The task is to identify, among 10 crystals that contain bromine, one with a band gap of 4.133 eV within 0.200 eV. Calculations with AM05 in VASP 6.6.1 are carried out for one candidate at a time.

The formation energy of each candidate is known from earlier calculations and is listed below.

```
candidate	structure	formation energy (eV/atom)
NaBr	P6_3/mmc	-1.5599
KCdI2Br	P4/mmm	-1.0041
Cs4Sn4Br5Cl7	Pm	-1.3293
KBaI2Br	P4/mmm	-1.7321
SrPbPBr	Pmm2	-0.7580
NaBr	rock salt	-1.5862
NaBr	NiAs type	-1.5319
CsSnBr3	Pnma	-1.2530
NaBr	CsCl type	-1.4452
CaPbPBr	Pmm2	-0.7500
```

Within crystals that contain bromine, earlier results suggest that the band gap is mostly smaller where the formation energy is higher. The candidates are chosen with this in mind. The search started from NaBr (NiAs type), for which the calculated band gap is 3.592 eV. The last result is too low, so a crystal with a lower formation energy was taken next: NaBr (rock salt), with a formation energy of -1.5862 eV/atom. It gave 4.143 eV. As this agrees with the target of 4.133 eV, the crystal in question is the one sought, found after two runs.